Adjusting the pressure to reach a wanted mean nearest-neighbour distance in HfSi3Ge2C2 (P3m1)

We want the pressure at which HfSi3Ge2C2 (P3m1) has a mean nearest-neighbour distance of 2.13 Å. A deviation of up to 0.01 Å is acceptable. The calculations use PBE in GPAW 26.7.0. Only the settings 0, 4, 8, 12 and 16 GPa are available for the calculations.

At 0 GPa, the calculation gives 2.15 Å. Physics helps here: pressure usually brings the atoms closer together. The current value is too high. So we move to 4 GPa. Its result is 2.13 Å. This is within the tolerance. The search ends here.